We wish to determine the share of Rh replaced by Ru for which Rh (fcc) has a lattice parameter a of 3.8299 Å, allowing a tolerance of 0.0004 Å. Each trial is a calculation with MACE-MPA-0, carried out in MACE. Calculations are available only at the following settings: 0, 25, 50, 75 and 100 %.

Starting at 25 %, we obtain 3.8344 Å. This value is too high. One run alone cannot show which way to go, so we next calculate at 75 %, with the result 3.8300 Å. The result is within the tolerance, so the target of 3.8299 Å is met and no further runs are needed.